Target: a band gap of 5.3 eV, within 0.1 eV. Candidates: 11 crystals that contain zinc. Method: PBE0@PBE in GPAW 26.7.0, one calculation at a time. Structures: relaxed first with r2SCAN, a separate method.

For each candidate the mean atomic mass is available in advance:

```
candidate     structure  mean atomic mass (u)
K4ZnAsP             R3m                 46.81
ZnCd2SeS2          Imm2                 72.22
Mg3Zn3Cd2Te8       Cmm2                 94.67
Zn3Cd3Te5Se        P3m1                104.20
CsZnAs3O6            R3                 47.19
ZnO            wurtzite                 40.69
LiZnF3             Pnma                 25.86
Zn2CdSe3           P3m1                 80.01
ZnCd2Te2Se         Imm2                104.06
Mg2ZnO3           P-3m1                 27.00
Mg2Zn3CdO6           Cm                 37.76
```

Earlier data on crystals that contain zinc help here. Those with a higher mean atomic mass tend to have a smaller band gap. So the mean atomic mass points to the next candidate.

For Mg2Zn3CdO6, the first candidate, the calculation gives 3.6 eV. The value falls short. The choice moves to a lower mean atomic mass: LiZnF3, at 25.86 u. It gives 7.5 eV. From the last two results, a straight line gives a mean atomic mass of about 32.57 u. The candidate Mg2ZnO3, at 27.00 u, is nearest. It gives 5.6 eV. Summary of the search. Expected range of the mean atomic mass: 27.00 u to 37.76 u. Untried candidates in that range: none. Closest result: Mg2ZnO3, with 5.6 eV. The search ends without finding the wanted crystal.